### Adjusting biaxial strain in its plane to bring CdPbO2 (single layer) to a target minimum direct gap

I want the biaxial strain in its plane at which CdPbO2 (single layer) has a minimum direct gap of 2.634 eV, to within 0.007 eV. The runs are PBE+D3 calculations in CP2K. I can only run the calculations at -2, -1, 0, +1 and +2 %.

Run 1, at 0 %, gives 2.739 eV. Too high. With a single run I cannot tell the direction, so I make a second run at -2 %, which gives 2.634 eV. Close enough to 2.634 eV. I stop the search after two runs.